The task is to identify, among 12 crystals that contain nitrogen, one with a Fermi velocity of 6.43 ×10⁵ m/s within 0.20 ×10⁵ m/s. Calculations with WC in Quantum ESPRESSO are carried out for one candidate at a time. For each candidate, the mean nearest-neighbour distance has been determined in earlier calculations. These values are as follows.

| candidate | structure | mean nearest-neighbour distance (Å) |
|---|---|---|
| NbCrN2 | Pmm2 | 2.1020 |
| ZrNbCN | P4/mmm | 2.2422 |
| B2SbN | R3m | 1.7745 |
| ZrNbN2 | P4/mmm | 2.2371 |
| B2SbN | P-4m2 | 1.8656 |
| TiN | rock salt | 2.1062 |
| FeN | rock salt | 1.9938 |
| FeN | zinc blende | 1.8109 |
| VMoN2 | P-3m1 | 2.0828 |
| HfN | rock salt | 2.2533 |
| RuN | zinc blende | 1.9526 |
| GaSbN2 | P-4m2 | 2.0524 |

The choice among the candidates draws on earlier results for crystals that contain nitrogen, in which those with a larger mean nearest-neighbour distance mostly also have a higher Fermi velocity. The first candidate is ZrNbCN, whose Fermi velocity comes out as 7.86 ×10⁵ m/s. The result lies above the target. Accordingly, TiN was selected, whose mean nearest-neighbour distance of 2.1062 Å is smaller. Its calculation yielded 7.32 ×10⁵ m/s. From a linear estimate through the last two points, a mean nearest-neighbour distance of about 1.8821 Å is expected to meet the target. B2SbN (P-4m2), with 1.8656 Å, lies closest, and it gave 6.45 ×10⁵ m/s. This crystal meets the requirement, and the search is accordingly closed.